At which pressure does the density of Se2C (rutile) come to 3.3 g/cm³, within 0.1 g/cm³? Calculations with optB88-vdW, run in VASP, are used to find out. The settings open to calculation are limited to 0, 1.5, 3, 4.5 and 6 GPa.

The search begins at 0 GPa, which gives 3.1 g/cm³. At this stage the result is too low. It is known that pressure raises the density, so the search moved to 1.5 GPa, which gave 3.6 g/cm³. The search stops here with no setting inside the tolerance. Between the neighbouring settings 0 GPa and 1.5 GPa the result passes 3.3 g/cm³, and a straight line through the two results reaches it at roughly 0.6 GPa. The closest actual result is that of 0 GPa, 3.1 g/cm³.